Finding a crystal with a chosen maximum zone-centre phonon frequency without LO shift among crystals of space group Pmn2_1

Here we ask which of 8 crystals of space group Pmn2_1 comes within 20.00 cm⁻¹ of a maximum zone-centre phonon frequency without LO shift of 370.97 cm⁻¹. Calculations with PET-OMat-S in UPET are run for one candidate after another. Earlier calculations provide the bulk modulus of every candidate, as listed here.

```
candidate	bulk modulus (GPa)
PdPtSi2	157.5
HfTiB2	188.2
TiNiGe2	111.3
RuAsN	207.0
Mn2Ir2SiSn	106.6
PdIrSiGe	167.5
NiIrGe2	145.5
V3O2F4	118.8
```

Among crystals of space group Pmn2_1, a higher bulk modulus usually goes with a higher maximum zone-centre phonon frequency without LO shift, according to earlier results. This helps us decide which candidate to try next.

Starting with V3O2F4, we find a maximum zone-centre phonon frequency without LO shift of 684.37 cm⁻¹. Too high. The next candidate should have a lower bulk modulus, so we pick Mn2Ir2SiSn, with 106.6 GPa, and get 352.22 cm⁻¹. With that, this crystal meets the target of 370.97 cm⁻¹, and no further candidates need checking.